At which pressure does C (diamond) have a change in volume per atom of -3.799 %, within 0.200 %? This is determined with PET-OMAD-S calculations in UPET 0.3.1. The answer must come from runs at 5, 10, 15 and 20 GPa, since these are the only settings that can be computed.

The search begins at 20 GPa, with a result of -4.239 %. The opening run at the end of the available range fell short of the target. With one side excluded, 10 GPa is tried next. It gives -2.232 %. The target lies between the results at 10 GPa and 20 GPa. The next run, at 15 GPa, gives -3.260 %. Look at 15 GPa and 20 GPa. No other setting lies between them. The target of -3.799 % falls between their results. But both results miss the tolerance. So the search ends with 20 GPa as the closest, at -4.239 %. Drawing a straight line between the two results gives about 17.8 GPa.

All runs are collected in the following table in the order of execution.

```
pressure (GPa)  change in volume (%)
20                            -4.239
10                            -2.232
15                            -3.260
```